We looked among 14 films that contain oxygen for one whose ionisation energy came to 8.1 eV, within 0.1 eV, calculating one candidate after another with PBEsol in VASP. The atomic positions and cells came from an earlier relaxation with PBE. The table below shows the band gap for every candidate, taken from earlier calculations.

| candidate | crystal structure | film | band gap (eV) |
|---|---|---|---|
| AlBiO3(11-20) | R3c | 8.1 Å | 2.806 |
| SiGeN2O(010) | Cc | 11.4 Å | 2.318 |
| TiO2(100) | C2/m | 5.9 Å | 3.276 |
| BiVO4(110) | I4_1/amd | 10.5 Å | 2.477 |
| ZnWO4(010) | P2/c | 17.5 Å | 2.787 |
| Li2PdO2(010) | Immm | 7.6 Å | 0.830 |
| CaTiTeO2(11-20) | P3m1 | 3.7 Å | 1.601 |
| Sc2O3(0001) | R-3c | 9.6 Å | 4.143 |
| HfO2(001) | P2_1/c | 13.2 Å | 3.737 |
| BaSn2PbO6(100) | I-42m | 11.7 Å | 0.831 |
| HfGeO4(001) | I4_1/a | 10.6 Å | 3.397 |
| Mg2Ti3O8(100) | C2/m | 9.7 Å | 3.048 |
| MgZnO2(010) | C2/m | 7.6 Å | 0.746 |
| Mg2ZnO3(001) | Immm | 13.6 Å | 1.395 |

This rule held for films that contain oxygen in earlier results: those with a larger band gap mostly had a higher ionisation energy. It shaped the order of the search.

The first candidate was Mg2ZnO3(001), with an ionisation energy of 4.4 eV. The value was too low, pointing to a larger band gap. The next candidate, HfO2(001) with 3.737 eV, gave 7.1 eV. Since the value was below the target, Sc2O3(0001) was tried next, with a larger band gap of 4.143 eV. The result was 8.1 eV. With that result, the search had found its crystal after three runs.